The question is at which pressure the lattice parameter b of InAlN2 (Pmn2_1) reaches 5.883 Å, within 0.003 Å. I answered it with MACE-MPA-0 calculations in MACE. We can only run the calculations at 0, 1.5, 3, 4.5 and 6 GPa.

Starting at 0 GPa gives 5.916 Å.

The value so far is too high. Since pressure usually shortens the lattice parameters, the next run was 3 GPa, which gave 5.882 Å. At 3 GPa the result, 5.882 Å, meets the target of 5.883 Å. That took two runs.